### Finding the strain along [1-100] under uniaxial stress that sets the density of TiMoTe4 (P-6m2)

The task is to find the strain along [1-100] under uniaxial stress at which TiMoTe4 (P-6m2) has a density of 6.91 g/cm³, within 0.01 g/cm³. Each trial is a rev-vdW-DF2 calculation in VASP 6.6.1. Only the settings -1, 0, +1 and +2 % can be computed. Intermediate values are not available.

The opening run is made at 0 %, and it returns 6.94 g/cm³. It is known that stretching a crystal usually lowers its density. With the present result too high, that points us towards +1 %, and the calculation there gives 6.91 g/cm³. This meets the target of 6.91 g/cm³ within the tolerance, and the search ends after two runs.